The aim is to find the pressure at which PbTiO3 (cubic perovskite) has a minimum direct gap of 1.623 eV, to within 0.004 eV. Calculations were carried out with PBE in ABINIT 10.8.3. Runs can be carried out at 0, 3, 6 and 12 GPa and at no other settings.

The first run, at 0 GPa, gives 1.708 eV.

The value from the first run, taken at an end of the range, was too high. Since the search cannot go further in that direction, it proceeds to 6 GPa, where the value is 1.668 eV.

According to a straight line through the last two values, the target should be met at roughly 12.7 GPa. The run at 12 GPa, the nearest setting available, gives 1.624 eV.

The result is within the tolerance, so no further runs are needed. The search required three runs in total.